# A crystal with the chosen minimum direct gap among sheets that contain tin

Among 11 sheets that contain tin, which one reaches a minimum direct gap of 1.736 eV, to within 0.070 eV? Candidates are calculated one by one with PBEsol in VASP.

The following table shows the mean nearest-neighbour distance of the candidates, as obtained in earlier calculations.

```
candidate   mean nearest-neighbour distance (Å)
ZrHfSn2Se8                                 2.67
SrSn3O4                                    2.18
ZnSn5O6                                    2.12
HfSnO4                                     2.09
SnIBr                                      3.04
GeSn3O4                                    2.11
Sn2Te3Se                                   2.76
Pt2SnSe6                                   2.52
HfSnS4                                     2.54
SnPbSeS                                    2.67
CaSn3O4                                    2.17
```

Among sheets that contain tin, the mean nearest-neighbour distance and the minimum direct gap have mostly moved in opposite directions in earlier results: where the mean nearest-neighbour distance is larger, the minimum direct gap is usually smaller. The search uses this as a guide.

Starting with ZrHfSn2Se8, the minimum direct gap is 0.911 eV.

Too low, so I pick Pt2SnSe6, whose mean nearest-neighbour distance is smaller at 2.52 Å. Its result is 1.306 eV.

The result is below the target. I turn to a crystal with a smaller mean nearest-neighbour distance, SrSn3O4 (2.18 Å), which gives 1.715 eV.

This is the crystal that was looked for, so the search ends here.